### Finding the pressure at which Mo (bcc) reaches a given lattice parameter a

The question is this. At which pressure does the lattice parameter a of Mo (bcc) reach 3.13 Å, within 0.01 Å? Calculations with r2SCAN+rVV10 in VASP will answer it. Runs are possible at 0, 5, 10 and 20 GPa, and at no other setting.

The search starts at 0 GPa, which gives 3.15 Å.

So far the result is too high. It is known that pressure usually shortens the lattice parameters. The search therefore moves to 10 GPa. The value there is 3.11 Å.

A linear estimate from the last two results points to about 5.0 GPa. We take the closest setting, 5 GPa, and obtain 3.13 Å.

The target of 3.13 Å is thus met. The search required three runs.

The table below lists all runs described above, in the order in which they were made.

| pressure (GPa) | a (Å) |
|---|---|
| 0 | 3.15 |
| 10 | 3.11 |
| 5 | 3.13 |